Which of the crystals that contain scandium has the effective electron mass we want

Here the search runs over 11 crystals that contain scandium: the aim is an effective electron mass of 0.37 mₑ, within 0.05 mₑ, and each candidate is calculated on its own with SCAN in VASP. Previous calculations supply the band gap of all the candidates, gathered in the table below.

| candidate | band gap (eV) |
|---|---|
| Sc4Au4Ge3Sn (P-43m) | 0.477 |
| Sc3BiO6 (R3) | 3.299 |
| ScBO3 (R-3c) | 4.852 |
| ScH2F (P4/mmm) | 2.661 |
| ScGaInN3 (P3m1) | 2.034 |
| ScBN2 (R3m) | 2.855 |
| LuScAl2S6 (P2_1/c) | 1.235 |
| Sc2CdS4 (spinel) | 1.338 |
| Sc3InO6 (Pc) | 4.386 |
| CsScF4 (I-4m2) | 7.240 |
| ScAl2GaN4 (P4/mmm) | 1.221 |

For crystals that contain scandium, past results indicate that the band gap and the effective electron mass tend to rise together. A larger band gap therefore points to a larger effective electron mass, which informs the next choice.

1. First up is ScAl2GaN4: its effective electron mass comes out at 0.28 mₑ.
2. Since the value is below the target, a crystal with a larger band gap comes next. Sc2CdS4, whose band gap is 1.338 eV, yields 0.29 mₑ.
3. To bring the value up, the next choice has a larger band gap: ScGaInN3, at 2.034 eV, giving 0.40 mₑ.

With that result, the search has found its crystal, after three runs.